Which biaxial strain in the (010) plane brings the volume per atom of Cd2Hg2Te2SeS (Pmm2) to 29.330 Å³? We accept results within 0.050 Å³. Each run is done with LAMMPS 22 Jul 2025 at the Stillinger-Weber level. Only the settings -2.25, -1.5, -0.75 and 0 % are available for runs.

We start at -0.75 %. The result is 29.679 Å³. The search stands at a value that is too high. It is known that stretching a crystal usually gives it more volume. Following that, the next setting is -2.25 %. It gives 29.186 Å³.

From a linear estimate, the target lies at about -1.81 %. We pick -1.5 %, the nearest available setting, and get 29.431 Å³. The target of 29.330 Å³ lies between the results for -2.25 % and -1.5 %. These two settings are neighbours. Neither result falls within the tolerance. The nearest is -1.5 %, at 29.431 Å³. A linear estimate puts the matching setting at about -1.81 %.